Among 11 crystals that contain zinc, the workflow seeks one with a formation energy within 0.070 eV/atom of -0.917 eV/atom, calculating the formation energy with PW91 in VASP for one candidate at a time. The table lists the mean nearest-neighbour distance for each candidate, taken from earlier calculations.

```
candidate,structure,mean nearest-neighbour distance (Å)
Hf4ZnAu,C2/m,2.944
Mg2Zn4Se5S,P3m1,2.476
Hf2Ti2ZnAu,Cm,2.833
ZnWF6,R-3,1.994
YZnAu,I4mm,2.963
Zn4Si2GeSnN8,P1,1.872
Zn4SnTe4Se,P4mm,2.827
Na2VZnO4,P-6m2,1.957
Ti4ZnAu,C2/m,2.794
MgZnSnO4,Imma,2.030
Zn2CdHgS4,P3m1,2.430
```

Earlier results for crystals that contain zinc indicate that those with a larger mean nearest-neighbour distance mostly have a higher formation energy, and the search uses this. The first candidate is ZnWF6, with a formation energy of -2.261 eV/atom. To raise the result, Ti4ZnAu is tried, with a larger mean nearest-neighbour distance of 2.794 Å. It gives -0.265 eV/atom. From a straight line through the last two runs, the target lies near a mean nearest-neighbour distance of 2.533 Å. Mg2Zn4Se5S (2.476 Å) is nearest among the rest and gives -0.909 eV/atom. The search stops here, since this crystal matches -0.917 eV/atom.